To answer at which number of layers the band gap of SbBr3 (R-3) reaches 3.341 eV within 0.020 eV, runs with r2SCAN+D3(BJ) in VASP are carried out. Only the settings 1, 2, 3 and 4 layers were available for the runs.

At 3 layers, the first run yields 2.997 eV. Since the value is too low and one run alone cannot show the direction, a second run follows at 2 layers, giving 3.131 eV. Still short of the target after a step in the right direction, the search goes on to 1 layer. The result is 3.350 eV. The tolerance is satisfied at this point, which concludes the search.